The question addressed here is which of 10 crystals that contain zirconium has an effective hole mass of 0.70 mₑ, within 0.02 mₑ. The effective hole mass is calculated with GLLB-SC in GPAW, one candidate at a time. The crystal structures used here had previously been relaxed with r2SCAN+D3(BJ).

The band gap of each candidate is known from earlier calculations and is listed below.

```
candidate,band gap (eV)
ZrHf4Se10 (C2/m),1.147
ZrSn3Se4S4 (P-3m1),1.408
ZrPtS4 (P2/m),1.192
ZrS2 (CdI2 type),1.949
ZrSnSe2S2 (P3m1),1.356
ZrHfTiS6 (R3),1.342
ZrSeS (C2/m),1.490
ZrHfSe3S (Cm),1.192
ZrSn2Se3S3 (Cm),1.079
Zr4HfPtS12 (C2/m),1.871
```

Within crystals that contain zirconium, earlier results show a larger effective hole mass mostly accompanying a larger band gap, which guides the selection. The search begins with Zr4HfPtS12, which gives 1.02 mₑ. Since the value is too high, a candidate with a smaller band gap follows, namely ZrSn2Se3S3 with 1.079 eV. The calculation gives 0.46 mₑ. A straight line through the last two results puts the target at a band gap of about 1.418 eV. ZrSn3Se4S4 comes nearest among those left, at 1.408 eV. It gives 0.60 mₑ. A straight line through the last two results puts the target at a band gap of about 1.643 eV. Of those left, ZrSeS comes nearest (1.490 eV), and it gives 0.77 mₑ. After four runs, no crystal satisfying the criterion has been found. The results obtained and the rule that directed the search indicate a band gap in the range from 1.408 eV to 1.490 eV for the wanted crystal. No candidate that has not yet been tried lies in this range. The nearest value recorded is 0.77 mₑ, for ZrSeS.